Which of 11 crystals of two elements has a mean nearest-neighbour distance of 2.6656 Å, within 0.0200 Å? To find out, I calculated the mean nearest-neighbour distance with LDA in VASP 6.6.1 for one candidate after another.

The table below gives the known mean atomic mass of every candidate.

| candidate | structure | mean atomic mass (u) |
|---|---|---|
| SnF2 | fluorite | 52 |
| NbN | NiAs type | 53 |
| CoSi | P2_13 | 44 |
| Al4Ge | R-3m | 36 |
| VW3 | Fm-3m | 151 |
| CdO | P4_2/mnm | 64 |
| In7Pt3 | Im-3m | 139 |
| Cu3Au | P6_3/mmc | 97 |
| LuSe | wurtzite | 127 |
| Ti5Si3 | P6_3/mcm | 40 |
| Si3Sn | R-3m | 51 |

In my earlier results for crystals of two elements, those with a higher mean atomic mass mostly also have a larger mean nearest-neighbour distance. I used this to guide the choice, but only within crystals of two elements.

First I calculated NbN and got 2.2083 Å.

That is too low, so I moved to a crystal with a higher mean atomic mass: In7Pt3, at 139 u. It gave 2.7557 Å.

From a linear estimate through the last two results, the target lies near a mean atomic mass of 125 u. The closest remaining candidate is LuSe, at 127 u. It gave 2.6512 Å.

Since this result is within the tolerance, I stopped here. This is the crystal the search was for.